The aim is to identify, among 10 crystals that contain lanthanum, one with a Young's modulus of 157 GPa within 6 GPa, and to this end the candidates are calculated one at a time with MACE-MPA-0 in MACE 0.3.16. The volume per atom of each candidate, known from earlier calculations, is listed in the following table.

```
candidate  structure  volume per atom (Å³)
Li3LaMn2      P6/mmm                  18.9
LaAl2C        P6_222                  17.2
LaTa2AlO8         C2                  13.5
LaC6        P6_3/mmc                  10.8
La2MgHfO6         R3                  13.4
LaYSc2O6       Fm-3m                  13.2
LaTi2TaO8      I-4m2                  13.5
La2Al8Ru      P4/mmm                  20.4
LaRuBi2O6         R3                  15.4
Li2LaIn      Heusler                  22.2
```

Among crystals that contain lanthanum, a larger volume per atom has mostly gone together with a lower Young's modulus in earlier results, which provides a guide for the search.

For the first candidate, LaRuBi2O6, the result is 48 GPa. Because the value is below the target, LaC6 is tried next, since its volume per atom of 10.8 Å³ is smaller. It returns 195 GPa. From a straight line through the last two results, the target should correspond to a volume per atom of roughly 12.0 Å³, and the nearest remaining candidate, LaYSc2O6 with 13.2 Å³, gives 232 GPa. Against the rule of thumb, LaYSc2O6 takes the value further from the target, so the volume per atom evidently does not decide the outcome on its own. The search goes on from here. With the value too high, the next choice is LaTa2AlO8, which has a larger volume per atom of 13.5 Å³ and gives 134 GPa. This falls short of the target, and the search therefore turns to a crystal with a smaller volume per atom, namely La2MgHfO6 (13.4 Å³). Its result is 159 GPa. La2MgHfO6 meets the target with 159 GPa, and the search ends after five runs.